**A worked search: matching a target maximum zone-centre phonon frequency without LO shift among crystals of three elements**

Our question: among 13 crystals of three elements, which one has a maximum zone-centre phonon frequency without LO shift of 382 cm⁻¹, to within 20 cm⁻¹? Each candidate is calculated separately with GFN1-xTB in tblite. Earlier calculations give the mean nearest-neighbour distance for every candidate, as shown in the following table.

| candidate | structure | mean nearest-neighbour distance (Å) |
|---|---|---|
| Al4As3P | P3m1 | 2.398 |
| Si4SnC5 | I-4 | 1.930 |
| In7AsP6 | Imm2 | 2.586 |
| ZrTi6N7 | C2/m | 2.035 |
| Ag2BrCl | P4/nmm | 2.773 |
| Si2Ge3Sn | I-4m2 | 2.482 |
| B2AsN | R3m | 1.724 |
| Al3In2P5 | Imm2 | 2.421 |
| B4BiP3 | Amm2 | 2.021 |
| Ge4Sn3Pb | Amm2 | 2.655 |
| TiSi4C5 | P3m1 | 1.923 |
| SiGeSn2 | P-4m2 | 2.619 |
| Ga5As4P | I-4 | 2.472 |

Among crystals of three elements, earlier results show that the maximum zone-centre phonon frequency without LO shift is mostly lower when the mean nearest-neighbour distance is larger. This guides our choice of candidate.

1. Starting with Ge4Sn3Pb, we get a maximum zone-centre phonon frequency without LO shift of 219 cm⁻¹.
2. The result is below the target. Following the rule of thumb, we move to a smaller mean nearest-neighbour distance and choose Al3In2P5 (2.421 Å), which gives 392 cm⁻¹.

We are now close enough to the target of 382 cm⁻¹, and this crystal is the one we wanted.